TiCdCl6 (single layer): the share of Cl replaced by Br that gives a chosen lattice parameter a

This search looks for the share of Cl replaced by Br that gives TiCdCl6 (single layer) a lattice parameter a of 6.538 Å, within 0.009 Å. All runs use PBE in GPAW 26.7.0. Calculations can be done for 0, 16.7, 83.3 and 100 % and for no other settings.

The search starts at 100 %, which gives 6.896 Å. An extreme setting was used for the first run. The value it gave was too high. The search can only move one way from there. 83.3 % came next. It gave 6.832 Å.

By a straight line through the last two results, the target lies near 7 %. 0 % is the closest setting available. It yields 6.542 Å. The value is within the tolerance. The target was 6.538 Å. Runs made: three runs.